Question: what number of layers gives GaInSeS (P3m1) a minimum direct gap of 1.020 eV, within 0.020 eV? The runs below use PBE+D3(BJ) as implemented in GPAW. I can run calculations only at the following settings: 1, 2, 3 and 4 layers.

At 1 layer, the result is 1.365 eV. My first run used the setting at one end of the range, and its result came out too high. That leaves only settings on one side, so I ran 2 layers next, which gives 1.224 eV. The last step went the right way but not far enough, so I go on to 4 layers. It gives 0.896 eV. Runs at 2 layers and 4 layers enclose the target, so I go to 3 layers. It gives 1.019 eV. That is within the tolerance, so the search ends here.